Which of 10 crystals that contain indium has a Young's modulus of 97.00 GPa, within 4.00 GPa? Candidates are calculated one by one, using PET-OMAD-S in UPET 0.3.1. The table below lists the volume per atom of every candidate, as obtained in earlier calculations.

\begin{tabular}{lrr}
\hline
candidate & structure & volume per atom (Å³) \\
\hline
InB2N3 & Cm & 10.648 \\
Ga2InSb3 & Imm2 & 30.438 \\
GaInAs2 & P-4m2 & 25.426 \\
In6AsP5 & Pm & 25.860 \\
Al2InN3 & P3m1 & 12.079 \\
InP & rock salt & 20.363 \\
Cs2InAgCl6 & Fm-3m & 27.963 \\
ZnInAsTe & R3m & 28.197 \\
InB2P3 & I-4m2 & 15.279 \\
In5As2P3 & Cm & 26.492 \\
\hline
\end{tabular}

For crystals that contain indium, previous results indicate that the Young's modulus is mostly lower where the volume per atom is larger. The choice of the next candidate follows this trend.

The first candidate is Al2InN3, with a Young's modulus of 214.21 GPa. Since the value is too high, the search moves to a larger volume per atom and takes In5As2P3 (26.492 Å³), which yields 74.48 GPa. From the last two results, a linear estimate puts the target at a volume per atom of roughly 24.169 Å³. Among those left, GaInAs2 is nearest with 25.426 Å³. It yielded 74.97 GPa. This is below the target, so a crystal with a smaller volume per atom was chosen next: InP, whose volume per atom is 20.363 Å³. It gives 98.12 GPa. This crystal meets the requirement, and no further candidates need checking.